Which of these 10 chlorine-doped crystals reaches a change in volume per atom of 4.47 %? A miss of up to 0.20 % is allowed. We compute the change in volume per atom of one candidate after another, using r2SCAN in the unnamed plane-wave code.

Earlier calculations give the distance to the site's neighbours of each candidate. They are listed below.

| candidate | crystal structure | defect | mean distance to neighbours (Å) |
|---|---|---|---|
| CaCuO2 | P4/mmm | Cl-doped, cell of 32 atoms | 2.1202 |
| RbLuSO | R3m | Cl-doped, cell of 28 atoms | 2.7605 |
| Zr2SnC | P6_3/mmc | Cl-doped, cell of 32 atoms | 2.5092 |
| Zr5Te4 | I4/m | Cl-doped, cell of 27 atoms | 2.8257 |
| MoN | P6_3mc | Cl-doped, cell of 32 atoms | 2.4195 |
| CdCuAgSiS4 | I-4 | Cl-doped, cell of 32 atoms | 2.8433 |
| InP | rock salt | Cl-doped, cell of 32 atoms | 2.8920 |
| Ba2LaRuO6 | P-1 | Cl-doped, cell of 40 atoms | 2.3994 |
| Ti5Se4 | I4/m | Cl-doped, cell of 27 atoms | 2.5848 |
| Cu2ZnSnS4 | Pmn2_1 | Cl-doped, cell of 32 atoms | 2.5951 |

We use a rule from earlier results for chlorine-doped crystals. A larger distance to the site's neighbours usually comes with a smaller change in volume per atom. This guides the choice.

Start with Cl-doped CdCuAgSiS4. The calculated change in volume per atom is 2.48 %.

A smaller distance to the site's neighbours should bring the value up. So we try Cl-doped Ti5Se4, at 2.5848 Å. The result is −0.93 %.

The result for Cl-doped Ti5Se4 moved away from the target, against the rule of thumb. So the distance to the site's neighbours is not all that counts. We carry on. A smaller distance to the site's neighbours should bring the value up. So we try Cl-doped CaCuO2, at 2.1202 Å. The result is 4.41 %.

This crystal meets the target of 4.47 %. The search is complete.